**Finding the right biaxial strain in the (001) plane for a target mean nearest-neighbour distance in ScInN2 (P4/mmm)**

At which biaxial strain in the (001) plane does the mean nearest-neighbour distance of ScInN2 (P4/mmm) come to 2.2047 Å, within 0.0030 Å? I tried to answer this with PBEsol calculations in Quantum ESPRESSO. I could only run the calculations at -3, -2, -1 and 0 %, so the answer has to come from those settings.

I started at 0 % and got 2.2723 Å. So far the value was too high. It is well established that stretching a crystal usually moves its atoms apart, so the next setting to try was −2 %, and it gave 2.2269 Å. Fitting a straight line to the last two runs points to about −3.0 %. The nearest setting, −3 %, gives 2.2041 Å. That is close enough to the target of 2.2047 Å, so the search ends after three runs.